For 10 crystals that contain vanadium, the task is to find one whose formation energy equals −0.11 eV/atom within 0.02 eV/atom, by calculating the formation energy of single candidates in SevenNet 0.13.0 with SevenNet-0.

Earlier calculations provide the mean nearest-neighbour distance for every candidate, as shown below.

| candidate | structure | mean nearest-neighbour distance (Å) |
|---|---|---|
| ZrVN2 | P4/mmm | 2.18 |
| HfVFe2 | Heusler | 2.62 |
| Hf2V | P-6m2 | 2.83 |
| VMnAs2 | P-3m1 | 2.52 |
| V4Fe4BiSb3 | P-43m | 2.51 |
| TaVW2 | Pmmm | 2.72 |
| VRh3 | Cu3Au type | 2.70 |
| ScVGe4 | F222 | 2.70 |
| Ti2V2WMo | C2/m | 2.68 |
| VMnAlCo | F-43m | 2.51 |

In earlier results for crystals that contain vanadium, the mean nearest-neighbour distance and the formation energy mostly rise together: a larger mean nearest-neighbour distance goes with a higher formation energy. This trend is used in selecting the next candidate.

Starting with Hf2V, a value of 0.24 eV/atom was obtained.

As the last result is too high, Ti2V2WMo, with a smaller mean nearest-neighbour distance (2.68 Å), was calculated next and gave −0.11 eV/atom.

With this result inside the tolerance, the search among the crystals was concluded after two runs.